### Tuning the longitudinal speed of sound of SiGe3O8 (P2/m) by share of Ge replaced by Sn

The question is which share of Ge replaced by Sn brings the longitudinal speed of sound of SiGe3O8 (P2/m) to 7.17 km/s, within 0.07 km/s. It is answered with PBE in the unnamed plane-wave code. Values are available at 0, 33.3, 66.7 and 100 %. Other settings have no entries.

First run: at 0 %, 8.50 km/s. The first run used a setting at one end of the range. Its result was too high. Only settings on one side are left. The next run uses 66.7 % and gives 7.60 km/s.

The last two runs give a linear estimate of about 99 %. The next run is at 100 %, the nearest available setting. It gives 7.16 km/s. This matches the target of 7.17 km/s within the tolerance. The search stops after three runs.